We want the biaxial strain in the (0001) plane at which Cd2HgF6 (P-3m1) has a volume per atom of 13.207 Å³, within 0.020 Å³. To find it, runs are made with PBEsol in GPAW. Runs are possible at -3, -1.5, 0, +1.5 and +3 % and at no other settings.

The search starts at -1.5 %. The result there is 13.281 Å³.

So far the result is too high. Given that stretching a crystal usually gives it more volume, the setting on the side indicated is -3 %, and it yields 13.217 Å³.

That is close enough to the target to count, and the search ends here.